### Search over strain along [0001] under uniaxial stress for a chosen uniaxial stress in ZrCdSeC (P3m1)

Runs with PBE+D2 in Quantum ESPRESSO are used to find the strain along [0001] under uniaxial stress at which ZrCdSeC (P3m1) has a uniaxial stress of 1.143 GPa, to within 0.100 GPa. Calculations are available only at the following settings: -2, -1, +1 and +2 %.

The first setting tried is +1 %, and the value there is 0.621 GPa. As the result to date is too low, and because more stretching needs more tensile stress, the search moves to +2 %. This gives 1.141 GPa. This value is acceptable, being within the tolerance, and the search concludes with two runs in all.